The target is a longitudinal speed of sound of 4.8 km/s, within 0.2 km/s. There are 12 crystals that contain nitrogen to choose from. Each is calculated in turn with AM05 in SIESTA.

For each candidate, earlier calculations provide the volume per atom. These values are given in the table.

| candidate | volume per atom (Å³) |
|---|---|
| GaBN2 (P-4m2) | 8.4 |
| MgGeN2 (R3m) | 12.3 |
| KLaBrN (R3m) | 25.3 |
| HfN (rock salt) | 11.4 |
| YAlN2 (R-3m) | 11.4 |
| ScAlN2 (R-3m) | 9.8 |
| AlN (wurtzite) | 10.5 |
| MgSnN2 (R3m) | 14.5 |
| ZrN (rock salt) | 11.8 |
| ScGaN2 (R-3m) | 10.4 |
| Cd2NF (R-3m) | 14.4 |
| TiHgN2 (P3m1) | 14.1 |

For crystals that contain nitrogen, earlier results link the volume per atom and the longitudinal speed of sound. A larger volume per atom mostly means a lower longitudinal speed of sound. The choice of candidates follows this rule.

The first candidate is Cd2NF. Its longitudinal speed of sound comes out at 4.4 km/s.

The result is below the target. The next choice is TiHgN2, with a smaller volume per atom of 14.1 Å³. It gives 4.7 km/s.

This matches the target of 4.8 km/s. The search stops with this crystal.